I wanted to find the pressure at which HgTe (zinc blende) has a volume per atom of 30.943 Å³ (tolerance 0.200 Å³), so I ran GPAW with r2SCAN at several settings. Runs are possible only at 0, 2, 4 and 8 GPa.

I started at 0 GPa and got 35.514 Å³. The value so far was too high. Since pressure lowers the volume per atom, I knew which side to go to, and the next run at 2 GPa gave 33.969 Å³. A straight line through the last two runs reaches the target at about 5.9 GPa. The nearest setting I could use was 4 GPa, and it gave 32.746 Å³. From a linear estimate based on the last two results, the target should lie near 6.9 GPa. I ran the closest available setting, 8 GPa, and got 30.871 Å³. Close enough to the target, so I stopped here.